We used VASP with PBEsol to work out which strain along [100] under uniaxial stress gave Sc2GeTe2Se2 (I-4m2) a density of 5.21 g/cm³, allowing 0.01 g/cm³ either way. Only the settings 0, +1, +2 and +3 % are admissible for the calculations.

To begin with we ran at +2 %, and the result was 5.25 g/cm³. At this point the value was too high. We knew that stretching a crystal usually lowers its density, so we moved to +3 %, which gave 5.21 g/cm³. So +3 % did it, with 5.21 g/cm³.